Among 10 films with (11-20) faces, the search looks for one with an electron affinity of 2.5 eV, within 0.1 eV. Each candidate is calculated separately with r2SCAN in VASP. These calculations start from structures relaxed with another method, PBEsol. Earlier calculations provide the band gap for the candidates as follows.

| candidate | crystal structure | film | band gap (eV) |
|---|---|---|---|
| LaAlH6(11-20) | R-3m | 9.7 Å | 2.6 |
| Cd2PI(11-20) | R3m | 6.5 Å | 1.9 |
| Ga2In3As2P3(11-20) | R3m | 8.2 Å | 1.5 |
| GaInSbP(11-20) | P3m1 | 4.2 Å | 1.6 |
| MgZn3O4(11-20) | P3m1 | 8.1 Å | 2.1 |
| Pb2TeSe(11-20) | R-3m | 8.9 Å | 1.2 |
| NaBiTe2(11-20) | R3m | 7.9 Å | 1.2 |
| TlBiTeSe(11-20) | R3m | 4.4 Å | 1.5 |
| ScInS2(11-20) | – | 7 Å, S at the surface | 1.1 |
| AlBN2(11-20) | P3m1 | 5.7 Å | 2.8 |

Earlier results for films with (11-20) faces show that those with a larger band gap mostly have a smaller electron affinity. The search uses this to choose the next candidate.

For ScInS2(11-20), the first candidate, the result is 4.0 eV.

With the value too high, AlBN2(11-20) follows, with a larger band gap of 2.8 eV. It yields 2.5 eV.

This crystal is the one that was looked for, and the search ends after two runs.